At which pressure does the lattice parameter c of TaCo6Mo (P4/mmm) reach 3.5526 Å, within 0.0020 Å? Answered by PBEsol calculations in GPAW 26.7.0. The settings are limited to 0, 2.5, 5, 7.5 and 10 GPa.

Run 1, at 0 GPa, gives 3.5682 Å. The value is too high. Since pressure usually shortens the lattice parameters, the next setting is 5 GPa, which gives 3.5487 Å.

The results at 0 GPa and 5 GPa straddle the target. 2.5 GPa lies between and gives 3.5586 Å. No match. The target of 3.5526 Å sits between the results for the adjacent settings 2.5 GPa and 5 GPa, both outside tolerance. 5 GPa is closest with 3.5487 Å. A straight line between the two results meets the target at roughly 4.0 GPa.